This section asks which of 8 crystals that contain tin reaches an effective electron mass of 0.473 mₑ, to within 0.010 mₑ. Candidates are calculated one by one with vdW-DF in SIESTA. Before these calculations, all structures were relaxed with PBEsol.

The table below lists the minimum direct gap for each candidate. The values come from earlier calculations.

```
candidate  structure  minimum direct gap (eV)
Ba2ZrSnO6     P4/mmm                    3.606
Si3SnO8         P2/m                    3.015
MgZnSn2O4         Pm                    1.844
Si3Ge3SnC         Cm                    0.401
BaAl2SnO6        R32                    0.424
MgGe2SnN4         Cm                    1.504
MgZnSn2O6         Pm                    0.577
HfSnS4          Imma                    0.397
```

Earlier results for crystals that contain tin point to a relation between minimum direct gap and effective electron mass. A larger minimum direct gap mostly comes with a larger effective electron mass. The search is guided by this relation. Beginning with HfSnS4, the calculated effective electron mass is 0.271 mₑ. A result that is too low calls for a larger minimum direct gap. The candidate MgZnSn2O4 has 1.844 eV. It yields 0.453 mₑ. Being below the target, this calls for a candidate with a larger minimum direct gap. Si3SnO8, at 3.015 eV, gives 0.474 mₑ. This value is within the tolerance. The search thus ends after three runs with this crystal.